Looking among crystals of space group R3 for a given Young's modulus

Among 13 crystals of space group R3, we look for one with a Young's modulus of 78.79 GPa, to within 7.00 GPa. Each candidate is calculated in turn with SevenNet-0, using SevenNet 0.13.0.

Earlier calculations give the volume per atom of each candidate, as listed below.

| candidate | volume per atom (Å³) |
|---|---|
| TaWMoP3 | 15.0 |
| LuAl3O6 | 9.7 |
| MgZn5S6 | 20.7 |
| Ti2AlGaO6 | 10.2 |
| GaHgSn2O6 | 12.7 |
| Ti2MnCdO6 | 11.7 |
| LaScAlBiO6 | 13.4 |
| In6AsP5 | 26.7 |
| ZnPdPb2O6 | 13.1 |
| ZrHf3Mo2N6 | 11.3 |
| AlGa3O6 | 9.7 |
| ScFeBi2O6 | 13.4 |
| FeSnBi2O6 | 14.0 |

Among crystals of space group R3, a larger volume per atom has mostly gone with a lower Young's modulus in earlier results. We use this to decide which candidate to try. First we calculate Ti2AlGaO6 and obtain 150.36 GPa. We are above the target, so we move to a larger volume per atom and take TaWMoP3 (15.0 Å³). The result is 176.79 GPa. Contrary to the rule of thumb, TaWMoP3 took us further from the target. The volume per atom alone does not decide the outcome, and we carry on. We are above the target, so we move to a larger volume per atom and take MgZn5S6 (20.7 Å³). The result is 73.44 GPa. That matches the target of 78.79 GPa, so this crystal is the one sought.